At which biaxial strain in the (001) plane does the mean nearest-neighbour distance of ZnSe (zinc blende) reach 2.469 Å, within 0.001 Å? Calculations with PBE in GPAW 26.7.0 are used to find out. No setting other than -1.5, -0.75, 0, +0.75 and +1.5 % is available for a run.

Run one is made at +0.75 % and gives 2.485 Å.

The value so far is too high. Since stretching a crystal usually moves its atoms apart, the next setting is 0 %. It gives 2.480 Å.

The last two runs, joined by a straight line, meet the target near -1.65 %. Of the available settings, -1.5 % is closest. It gives 2.469 Å.

This is within the tolerance, and the search ends.